Finding the pressure that gives Ca2VN3 (C2/c) a chosen lattice parameter c

Using PBEsol in the unnamed code, we look for the pressure at which Ca2VN3 (C2/c) has a lattice parameter c of 11.39 Å, give or take 0.01 Å. Runs are limited to 0, 2, 4 and 6 GPa, and no other setting can be chosen.

The search begins with a run at 0 GPa, which gives 11.50 Å. The current value is too high. Since pressure usually shortens the lattice parameters, the next setting has to lie on the side that corrects this, which is 2 GPa. It gives 11.45 Å. Drawing a straight line through the last two results, we expect the target near 4.4 GPa. We run the closest available setting, 4 GPa, and get 11.40 Å. Since this is close enough to 11.39 Å, within the tolerance, no further runs are needed. The search took three runs in total.

For reference, all of the runs are collected here in the order they were carried out.

```
pressure (GPa)  c (Å)
0               11.50
2               11.45
4               11.40
```